This section looks among 14 films that contain germanium for one whose work function lies within 0.03 eV of 4.44 eV. Each candidate was calculated in turn with PBEsol in GPAW 26.7.0.

The mean nearest-neighbour distance of each candidate is known from earlier calculations and is listed in the following table.

```
candidate,crystal structure,film,mean nearest-neighbour distance (Å)
Ca2GeSn(010),Amm2,9.3 Å,2.87
Si3Ge2C(11-20),P3m1,5.5 Å,2.16
Si5Ge4C(100),Imm2,7.5 Å,2.19
Co2NiSiGe(11-20),P3m1,5.7 Å,2.30
TiVSi2Ge2(100),C2,4.2 Å,2.53
Ni2Ge(010),Pnma,3.8 Å,2.39
TaMoSi2Ge2(100),C2/m,4.1 Å,2.54
NiGe(110),Pnma,5.8 Å,2.26
TaGe2(0001),P6_222,11.2 Å,2.60
W3Mo3Ge4P2(10-10),–,"8 Å, P at the surface",2.48
CdNiGeSn(10-10),–,"7 Å, Ge at the surface",2.49
CeNi2Ge2(100),I4/mmm,4.1 Å,2.39
MoGe2(001),Pnma,4.3 Å,2.52
MoSiGe(010),Fdd2,6.6 Å,2.53
```

For films that contain germanium, earlier results indicate that the work function is mostly smaller where the mean nearest-neighbour distance is larger. I chose the candidates accordingly. A first calculation for TaGe2(0001) gave 4.39 eV. To bring the value up, I chose TaMoSi2Ge2(100), whose mean nearest-neighbour distance is smaller at 2.54 Å. Its result was 4.46 eV. With this result inside the tolerance, this crystal is the one sought, found after two runs.